Which of 12 crystals that contain sulfur has a band gap of 2.518 eV, within 0.100 eV? To find out, the band gap was calculated for one candidate after another with PBEsol+D3(BJ) in GPAW. The crystal structures had already been relaxed with r2SCAN before these calculations were done.

The table below gives the mean atomic mass of every candidate, which was known beforehand.

```json
[
  {"candidate": "Zn3Ga3Sb2AsS3 (Cm)", "mean atomic mass (u)": 68},
  {"candidate": "ZnCdHg2Se2S2 (Pmm2)", "mean atomic mass (u)": 100},
  {"candidate": "Cu2HgSnTeSeS2 (Cm)", "mean atomic mass (u)": 90},
  {"candidate": "Hg4Te2SeS (P-42m)", "mean atomic mass (u)": 146},
  {"candidate": "Na2SrGeS4 (I-42m)", "mean atomic mass (u)": 42},
  {"candidate": "Zn2CdS3 (Cmc2_1)", "mean atomic mass (u)": 57},
  {"candidate": "LiHS (Pmc2_1)", "mean atomic mass (u)": 13},
  {"candidate": "Mg3ZnSe2S2 (C2)", "mean atomic mass (u)": 45},
  {"candidate": "Zn3CdTeSe2S (Pmm2)", "mean atomic mass (u)": 78},
  {"candidate": "MgCd5Se3S3 (P3m1)", "mean atomic mass (u)": 77},
  {"candidate": "Sr2Cu2SeSF2 (P4mm)", "mean atomic mass (u)": 56},
  {"candidate": "KAu3S2 (C2/m)", "mean atomic mass (u)": 116}
]
```

Among crystals that contain sulfur, previous results show that the band gap is mostly smaller where the mean atomic mass is higher, so the choice was guided by the mean atomic mass.

I began with MgCd5Se3S3, which gives 0.796 eV. As this is too low, a crystal with a lower mean atomic mass was needed, and LiHS, at 13 u, gives 3.345 eV. Based on a straight line through the last two results, the mean atomic mass needed is about 34 u. The closest remaining candidate is Na2SrGeS4 (42 u), giving 2.466 eV. As this falls within the tolerance, this crystal is the one sought, and no further crystals were examined.